Out of 14 crystals that contain aluminium, we want the one with a band gap of 1.841 eV, within 0.200 eV. Candidates are calculated in turn with HSE06@PBE, using GPAW 26.7.0. Before these calculations, the structures had been relaxed with PBE.

Listed below is the known mean atomic mass for each of the candidates.

```
candidate    structure  mean atomic mass (u)
Al3AsN2         Cmc2_1                  30.6
Al3AsP2             Cc                  36.3
Ca2NbAlO6       P4/mmm                  29.6
AlTlSiO4          P6_3                  46.2
BaZrAl2S6        I-42m                  47.5
AlBP2              R3m                  24.9
Al2CO            P-6m2                  20.5
Al2GaBAs4           Cm                  54.3
AlIn2P3           P3m1                  58.3
Sr2NbAlO6       P4/mmm                  39.1
Al2GaIn5N8          Pm                  50.6
Ca2Al7GaO14         P1                  23.4
Al4Sb2AsP         Fmm2                  57.2
Al5BN6            P31m                  19.1
```

We can use what is known for crystals that contain aluminium. In earlier results, those with a higher mean atomic mass mostly had a smaller band gap, so that is how we pick. We start with Al3AsN2: 2.709 eV. That is too high, so the next pick has a higher mean atomic mass: Sr2NbAlO6, at 39.1 u. It gives 2.501 eV. Since that is too high, we choose AlTlSiO4, with a higher mean atomic mass of 46.2 u, and obtain 5.699 eV. AlTlSiO4 went the wrong way despite its mean atomic mass. So mean atomic mass alone does not decide it, and the search goes on. Since that is too high, we choose AlIn2P3, with a higher mean atomic mass of 58.3 u, and obtain 1.770 eV. That is close enough to 1.841 eV. This crystal is the answer, and the search took four runs.